### A search over thickness of a film with (100) faces for a target band gap in InTlS2 (I4/mcm)

We want to find the thickness of a film with (100) faces at which InTlS2 (I4/mcm) has a band gap of 1.385 eV, to within 0.010 eV. The calculations are done with r2SCAN in VASP. Keep in mind that calculations are possible at 3.9, 7.7, 11.6 and 15.5 Å and at no other settings.

At 3.9 Å, the first calculation gives 1.796 eV. Because the opening run was made at an extreme setting and already gave a value that is too high, the search can only move in one direction. We continue with 11.6 Å, which yields 1.420 eV.

The direction was right, but the step was too short. The next run is at 15.5 Å, further on. It gives 1.387 eV. That meets the target of 1.385 eV: at 15.5 Å the result is 1.387 eV. The search took three runs.